## Searching films with (001) faces that contain oxygen for a target electron affinity

We search 8 films with (001) faces that contain oxygen for one with an electron affinity of 1.27 eV, within 0.10 eV. Each candidate is calculated in turn with TPSS in VASP. Before these calculations, all structures had been relaxed with r2SCAN.

From earlier calculations, the candidates have the following band gaps.

```
candidate,crystal structure,film,band gap (eV)
NaSbO2(001),C2/c,8.7 Å,1.975
BeO(001),P4_2/mnm,10.8 Å,5.701
SiO2(001),C2/c,13.7 Å,2.292
HfSnO4(001),P2_1/m,13.6 Å,2.391
TaNO(001),P2_1/c,5.2 Å,1.985
SrZrO3(001),Pnma,8.6 Å,3.685
CsReO4(001),I4_1/amd,7.3 Å,4.461
HfO2(001),rutile,8.0 Å,3.455
```

For films with (001) faces that contain oxygen, earlier results suggest that as the band gap rises, the electron affinity tends to fall. That helps in choosing which candidate to try.

1. The first candidate is TaNO(001), and its electron affinity comes out as 4.44 eV.
2. This is too high, so we go to a crystal with a larger band gap: BeO(001), whose band gap is 5.701 eV. It gives 1.27 eV.

This is the crystal we were after, which ends the search after two runs.